Using r2SCAN in the unnamed code, the mean nearest-neighbour distance of 8 crystals that contain magnesium is calculated one candidate at a time until one lies within 0.040 Å of 1.964 Å.

Each candidate's mean atomic mass is known beforehand and is given here.

```
candidate            mean atomic mass (u)
MgZn3Pb2Se6 (P31m)                  92.39
Mg2TaO3 (P-3m1)                     46.26
La4MgZn3 (Im-3m)                    97.01
LiLa2MgAg4 (P4/mmm)                 92.57
MgCd3Se2S2 (Cmm2)                   72.95
Mg2Cd3Te5 (I-4m2)                  102.38
Mg3ZnS4 (P-43m)                     33.32
MgZn4CdO6 (Cm)                      41.19
```

Earlier results for crystals that contain magnesium show that those with a higher mean atomic mass mostly have a larger mean nearest-neighbour distance. This trend guides the choice of candidates.

1. The first candidate is MgZn3Pb2Se6, with a mean nearest-neighbour distance of 2.554 Å.
2. This lies above the target. With its lower mean atomic mass of 46.26 u, Mg2TaO3 is calculated next and gives 2.095 Å.
3. Being above the target, this calls for a lower mean atomic mass. MgZn4CdO6, at 41.19 u, gives 1.981 Å.

This crystal satisfies the tolerance and is the one looked for, and the search concludes after three runs.